Which of the crystals of space group Cmcm has the band gap we need

Among 11 crystals of space group Cmcm, the aim was to find one whose band gap is 4.1 eV, give or take 0.2 eV. Each candidate was calculated in turn with HSE06@PBE, using GPAW. For the geometries, I used structures that had been relaxed with PBE beforehand.

The mean atomic mass of each candidate, which was already available, is shown in the table that follows.

```
candidate    mean atomic mass (u)
NaHO                           13
LiNbO3                         30
ZnSn2O5                        48
Ga2Tl2Te3Se                   126
K2PdAs2                        67
Li4SiO4                        13
Na2AgAs                        57
CsAgCl2                        78
Ag2S                           83
CsYCdSe3                       95
Li2AgSb                        61
```

Among crystals of space group Cmcm, a higher mean atomic mass usually goes with a smaller band gap, at least in earlier results. That steered which candidates I picked. For Li4SiO4, the first candidate, the band gap came out as 7.1 eV. That is too high, so the next candidate had a higher mean atomic mass: Li2AgSb, at 61 u. It gave 0.6 eV. A straight line through the last two results puts the target at a mean atomic mass of about 35 u. Of those left, LiNbO3 comes nearest with 30 u, and it gave 5.3 eV. Drawing a straight line through the two latest results gives about 38 u for the mean atomic mass. ZnSn2O5, at 48 u, is the nearest of the remaining crystals, and its result was 2.5 eV. I've come to the end of the search without finding a match. Going by the results so far and the rule we've been searching by, the crystal we want should have a mean atomic mass between 30 u and 48 u, but none of the candidates I haven't yet tried falls in that range. Over four runs in all, the nearest I got was LiNbO3, at 5.3 eV.